At which biaxial strain in the (100) plane does the in-plane stress of ZnCdO2 (P-4m2) reach -1.60 GPa, within 0.20 GPa? This is determined by calculations with PBE in GPAW. Calculations can be carried out at -1, -0.5, +0.5 and +1 % and at no other settings.

At -0.5 %, -0.79 GPa is obtained. Result so far: too high. It is known that more stretching needs more tensile stress. Accordingly, -1 % was run next and gave -1.58 GPa. This meets the target of -1.60 GPa within the tolerance. No further runs were made.